Which of 15 crystals of space group P3m1 that contain copper has an elastic constant C13 of 84 GPa, within 3 GPa? Calculations with SevenNet-l3i5 in SevenNet, one candidate at a time, can find out.

For every candidate, the volume per atom is known from previous calculations:

```json
[
  {"candidate": "ZnCuS2", "volume per atom (Å³)": 19.0},
  {"candidate": "ScCuTe2", "volume per atom (Å³)": 26.3},
  {"candidate": "GaCuS2", "volume per atom (Å³)": 19.3},
  {"candidate": "GaCuSO", "volume per atom (Å³)": 15.3},
  {"candidate": "AlCoCuIr", "volume per atom (Å³)": 13.0},
  {"candidate": "MgZn2CuO4", "volume per atom (Å³)": 12.2},
  {"candidate": "Cu2AgAuSn4", "volume per atom (Å³)": 21.6},
  {"candidate": "CoCuRhIr", "volume per atom (Å³)": 13.1},
  {"candidate": "Al3NiCu", "volume per atom (Å³)": 14.3},
  {"candidate": "ZnCdCuO3", "volume per atom (Å³)": 13.6},
  {"candidate": "Cu2BrCl", "volume per atom (Å³)": 21.4},
  {"candidate": "InCuAu2", "volume per atom (Å³)": 18.1},
  {"candidate": "Al6CoCu2Ag", "volume per atom (Å³)": 15.4},
  {"candidate": "Ga2Cu9Au", "volume per atom (Å³)": 13.2},
  {"candidate": "Al3CoCu", "volume per atom (Å³)": 14.2}
]
```

Guided by earlier results for crystals of space group P3m1 that contain copper, the search relies on the finding that those with a larger volume per atom mostly show a lower elastic constant C13.

A calculation for Ga2Cu9Au opens the search and yields 95 GPa. Since the value is above the target, GaCuSO follows, its volume per atom of 15.3 Å³ being larger. It returns 61 GPa. A linear estimate aims at a volume per atom of about 13.9 Å³, and Al3CoCu, at 14.2 Å³, is the nearest candidate remaining. It gives 83 GPa. That matches the target of 84 GPa, so this crystal is the one sought.